The question was which of these 15 crystals of space group Immm reaches a formation energy of −1.05 eV/atom, give or take 0.09 eV/atom. I worked through them one by one with PBE in Quantum ESPRESSO 7.5. The table below gives the mean atomic mass of each candidate, known before the search.

| candidate | mean atomic mass (u) |
|---|---|
| BiSbSe3 | 113.53 |
| Hf3Ru2N5 | 80.76 |
| Cd3TeSe2 | 103.80 |
| TaNb2N3 | 68.13 |
| Ti3CN2 | 30.60 |
| Y2ScIn2N5 | 52.24 |
| ZrTiGe2O8 | 34.36 |
| Ta2SiGe | 115.65 |
| Zr2HfSe6 | 92.75 |
| MgTiB4 | 19.24 |
| TiRu3O8 | 39.92 |
| VNi2 | 56.11 |
| Sr2PdO3 | 54.94 |
| ZrHf2O6 | 60.47 |
| YIn2N3 | 60.09 |

From what we already know about crystals of space group Immm, a higher formation energy usually comes with a higher mean atomic mass. That guided the next pick.

For ZrHf2O6, my first calculation, I got −3.43 eV/atom. That was too low. I tried Ta2SiGe next, with a mean atomic mass of 115.65 u, which is higher, and found −0.14 eV/atom. A linear estimate from the two latest results gives a mean atomic mass near 100.39 u. I picked Cd3TeSe2, whose mean atomic mass of 103.80 u is closest, and found −0.40 eV/atom. The last two points, on a straight line, suggest a mean atomic mass of about 74.17 u. Among those left, TaNb2N3 is nearest with 68.13 u. It came out at −0.96 eV/atom. So this one fits, and I did not need to look further.